Selection from films with (010) faces by ionisation energy

The aim is to find, among 14 films with (010) faces, one with an ionisation energy of 5.038 eV, within 0.100 eV. Candidates are calculated one by one with PBE in VASP 6.6.1.

Earlier calculations give the band gap of each candidate:

<table>
<tr><th>candidate</th><th>crystal structure</th><th>film</th><th>band gap (eV)</th></tr>
<tr><td>Si3Ge(010)</td><td>Cc</td><td>6.7 Å, H-capped</td><td>0.6</td></tr>
<tr><td>HfSn3O8(010)</td><td>Cmmm</td><td>10.3 Å</td><td>1.1</td></tr>
<tr><td>Zn2Cd2Hg2Te3Se3(010)</td><td>–</td><td>9 Å, Se at the surface</td><td>0.8</td></tr>
<tr><td>YSc3Ga2In3N9(010)</td><td>–</td><td>7 Å, Ga at the surface</td><td>0.4</td></tr>
<tr><td>Na2PtO2(010)</td><td>Immm</td><td>4.6 Å</td><td>0.2</td></tr>
<tr><td>Al5Ga5In5Sb6As9(010)</td><td>–</td><td>10 Å, Sb at the surface</td><td>0.3</td></tr>
<tr><td>Ge3TeSeS(010)</td><td>Cm</td><td>6.0 Å</td><td>0.7</td></tr>
<tr><td>Al2InAs3(010)</td><td>Imm2</td><td>6.2 Å</td><td>0.2</td></tr>
<tr><td>AlIn3P4(010)</td><td>Cm</td><td>4.1 Å</td><td>2.0</td></tr>
<tr><td>Ge2TeS(010)</td><td>Cm</td><td>8.1 Å</td><td>0.9</td></tr>
<tr><td>Al2AsP(010)</td><td>Cm</td><td>4.0 Å</td><td>2.1</td></tr>
<tr><td>Pb6Se5S(010)</td><td>C2/m</td><td>19.7 Å</td><td>0.4</td></tr>
<tr><td>YTaO4(010)</td><td>P2/c</td><td>11.1 Å</td><td>4.1</td></tr>
<tr><td>Cd5Te3Se2(010)</td><td>Cm</td><td>9.1 Å</td><td>1.3</td></tr>
</table>

Trend from earlier results, limited to films with (010) faces: larger band gap, mostly higher ionisation energy. Candidates are picked accordingly.

First calculated: HfSn3O8(010), at 7.111 eV. To bring the value down, Na2PtO2(010) is taken next, with a smaller band gap of 0.2 eV. It gives 2.561 eV. From the last two points, a linear estimate points to a band gap of roughly 0.7 eV. Ge3TeSeS(010), with 0.7 eV, is the nearest candidate left. Its result is 5.011 eV. This crystal meets the criterion, so no further candidates are checked.